Using SevenNet-l3i5 in SevenNet 0.13.0, we look for the share of Al replaced by In that brings the volume per atom of GaAlN2 (P3m1) to 13.897 Å³, within 0.100 Å³. Keep in mind, though, that runs are possible at 0, 33.3, 66.7 and 100 % and nowhere in between.

The first run is at 0 %, and it comes out at 11.166 Å³. An extreme setting was tried first, and its value is too low. The search therefore moves to the remaining side, starting with 66.7 %, which yields 12.853 Å³. The step was in the right direction but too small. At 100 %, further on, we get 13.880 Å³. So we have hit the target of 13.897 Å³ within the tolerance, and it took three runs in total.